The minimum direct gap of GaAl3N4 (P-43m) is to be brought to 4.711 eV, within 0.004 eV, by choice of the pressure. Runs at several settings are calculated with HSE06 in VASP. The crystal structures had been relaxed with PBEsol before these calculations. Only the settings 0, 4, 8, 12 and 16 GPa can be used for the runs.

A starting run at 0 GPa yields 4.643 eV. Too low a value was returned by the first run, made at an extreme setting. This left settings on a single side, of which 8 GPa was taken next. It gave 4.688 eV.

A straight line through the last two runs reaches the target at about 12.1 GPa. The nearest available setting, 12 GPa, gives 4.709 eV. The result lies close enough to the target, and no further runs are needed. In total, three runs were made.